# Biaxial strain in the (001) plane as a means of setting the mean nearest-neighbour distance of Si2Ge3Sn (I-4m2)

The aim is to identify the biaxial strain in the (001) plane for which Si2Ge3Sn (I-4m2) exhibits a mean nearest-neighbour distance of 2.498 Å within 0.001 Å. The calculations employ GFN1-xTB as implemented in tblite. Runs could be performed exclusively at 0, +1, +2 and +3 %, and no intermediate settings were considered.

At 0 %, the first result is 2.482 Å.

The value obtained so far is too low. Since stretching a crystal usually moves its atoms apart, the next run used +2 %, which gave 2.498 Å. This falls within the tolerance, and the search is accordingly concluded.